**Matching a wanted net spin moment per atom within crystals that contain manganese: a computational search**

Using GPAW 26.7.0 with RPBE, we calculate the net spin moment per atom of 8 crystals that contain manganese, one at a time, until one reaches 1.06 μB within 0.05 μB.

The table below lists the mean nearest-neighbour distance for every candidate, taken from earlier calculations.

| candidate | structure | mean nearest-neighbour distance (Å) |
|---|---|---|
| MnNiGe | P6_3/mmc | 2.48 |
| MnAl | CsCl type | 2.63 |
| Mn2TeO | P3m1 | 2.22 |
| MnHgS2 | P-4m2 | 2.51 |
| LaMn2Si2 | I4/mmm | 2.56 |
| MnHg | CsCl type | 2.91 |
| MnZn | CsCl type | 2.66 |
| MnAu | CsCl type | 2.81 |

In earlier results for crystals that contain manganese, candidates with a larger mean nearest-neighbour distance were mostly those with a smaller net spin moment per atom. This informs which one we try next.

MnAl comes first, and its net spin moment per atom is 0.00 μB. Since the value falls short, we try MnNiGe, whose mean nearest-neighbour distance is smaller at 2.48 Å. It gives 1.04 μB. The target is met by MnNiGe, with 1.04 μB, after two runs.